This report covers a search among 16 crystals of space group Cm that contain phosphorus for a minimum optical phonon frequency of 51.2 cm⁻¹ within 1.0 cm⁻¹. Each candidate is calculated separately with PBEsol in the unnamed plane-wave code.

The table below gives the mean atomic mass of every candidate, known in advance.

```
candidate    mean atomic mass (u)
SnPI                        92.19
Ga3SbAsP                    72.80
AlGaInP3                    50.74
In6SbAsP4                   84.12
GaIn3P4                     67.26
AlGaIn2AsP3                 61.77
Al3Ga5As4P4                 53.32
AlGa3As2P2                  55.99
AlGaIn2P4                   56.28
Ga7AsP6                     53.49
Ga5AsP4                     54.74
AlGa3PN3                    38.64
Ga4SbAs2P                   72.68
GaSb3P4                     69.86
Ga4SbP3                     61.70
AlIn5As2P4                  72.90
```

Earlier results for crystals of space group Cm that contain phosphorus show that those with a higher mean atomic mass mostly have a lower minimum optical phonon frequency. This guides the choice of candidates.

First candidate: AlGaIn2AsP3. Calculated minimum optical phonon frequency: 48.3 cm⁻¹. Below target. The next candidate, Ga4SbP3, has a lower mean atomic mass of 61.70 u and returns 51.8 cm⁻¹. The search ends here with this crystal. Total: two runs.